This entry records a search for the pressure at which Ti (hcp) attains a lattice parameter a of 2.8137 Å to within 0.0050 Å, using PBEsol in VASP 6.6.1. Calculations for this entry are available only at 0, 4, 8, 12 and 16 GPa.

The search begins at 0 GPa, where the result is 2.8968 Å. The value so far is too high, and since pressure usually shortens the lattice parameters, the next setting to try is 4 GPa, which gives 2.8657 Å. Taking a straight line through the previous two runs, the target falls at about 10.7 GPa, and the closest setting that can be used, 12 GPa, produces 2.8114 Å. This result lies within the tolerance, and the search ends.